Screening of films with (110) faces for a target ionisation energy

Which of 9 films with (110) faces has an ionisation energy of 5.534 eV, within 0.200 eV? The ionisation energy is calculated with PBE in CP2K 2026.2, one candidate at a time. The geometries used here had been relaxed with PBEsol.

The table below lists the candidates together with their band gap, as obtained in earlier calculations.

\begin{tabular}{lrrr}
\hline
candidate & crystal structure & film & band gap (eV) \\
\hline
BP(110) & zinc blende & 11.2 Å & 0.3 \\
Mg3ZnO4(110) & P4/mmm & 8.5 Å & 2.4 \\
K4NiPtH4(110) & P4/mmm & 8.5 Å & 0.2 \\
InCuSe2(110) & I-42d & 8.2 Å & 0.7 \\
YSc3InN5(110) & I4mm & 6.9 Å & 0.9 \\
InAs(110) & – & 13 Å, As at the surface & 0.6 \\
AlN(110) & zinc blende & 9.3 Å & 2.6 \\
TiO2(110) & – & 10 Å, O at the surface & 1.4 \\
HfTiO4(110) & I4\_1md & 7.1 Å & 2.6 \\
\hline
\end{tabular}

Earlier results for films with (110) faces show that a larger band gap mostly goes with a higher ionisation energy. This is used to guide the choice of candidates.

For HfTiO4(110), the first candidate, an ionisation energy of 7.627 eV is calculated.

As the value lies above the target, TiO2(110) is selected, having a smaller band gap of 1.4 eV. It gives 7.388 eV.

Since the result is too high, a smaller band gap is required. The candidate BP(110) (0.3 eV) gives 5.523 eV.

This crystal is accordingly taken as the one that was looked for, and no further crystals are examined.